## Which of the crystals of space group P-4m2 reaches the wanted elastic constant C11

We search 11 crystals of space group P-4m2 for an elastic constant C11 of 165.0 GPa within 10.0 GPa, running PBEsol in Quantum ESPRESSO 7.5 for one candidate after another.

Known values of volume per atom from earlier calculations are collected here for all candidates.

| candidate | volume per atom (Å³) |
|---|---|
| ZnCdO2 | 13.8 |
| AlIn3P4 | 24.0 |
| NbSiC2 | 12.2 |
| Al3CuP2Se2 | 20.8 |
| Al2AsP | 21.6 |
| ScAlGa2N4 | 11.8 |
| HgZnTe2 | 31.2 |
| ZnCd3S4 | 23.3 |
| Si7Sn | 21.6 |
| ZnCdTe2 | 31.0 |
| Zn2TeS | 23.3 |

For crystals of space group P-4m2, earlier results link a larger volume per atom to a lower elastic constant C11 in most cases. This trend guides which candidate is tried next. First, ZnCd3S4 is calculated, giving an elastic constant C11 of 97.9 GPa. Since the value is too low, we choose Al3CuP2Se2, whose volume per atom is smaller at 20.8 Å³. The result is 139.2 GPa. The value falls short. ZnCdO2, with a smaller volume per atom of 13.8 Å³, is tried next and gives 170.2 GPa. The search therefore ends here, with this crystal as the one sought.